Matching a wanted ionisation energy within films that contain tellurium

Task: among 8 films that contain tellurium, find one whose ionisation energy is 5.0 eV, within 0.1 eV. Candidates are computed one after another. We use r2SCAN+D4 in VASP. All structures had been relaxed with PBEsol before this step.

Earlier calculations give the band gap of each candidate. The table lists these values.

\begin{tabular}{lrrr}
\hline
candidate & crystal structure & film & band gap (eV) \\
\hline
MgZnTe2(11-20) & R3m & 8.8 Å & 2.670 \\
Ag2Te(010) & P2\_1/c & 4.4 Å & 0.502 \\
TeO2(101) & P4\_32\_12 & 8.1 Å & 2.659 \\
SrTe(110) & rock salt & 18.7 Å & 1.772 \\
LiTeH(110) & Pmc2\_1 & 7.4 Å & 3.107 \\
BiSb3Te4Se2(010) & Cm & 4.2 Å & 1.538 \\
CdTe(110) & zinc blende & 13.9 Å & 1.732 \\
HgTe(110) & zinc blende & 13.8 Å & 0.521 \\
\hline
\end{tabular}

We limit the rule to films that contain tellurium. For these, earlier results show that a larger band gap mostly means a higher ionisation energy. The next candidate is chosen accordingly.

The search begins with CdTe(110). It gives 5.5 eV. Too high. The next candidate needs a smaller band gap. We take HgTe(110), at 0.521 eV. The result is 5.0 eV. The result meets 5.0 eV. So this crystal is the answer.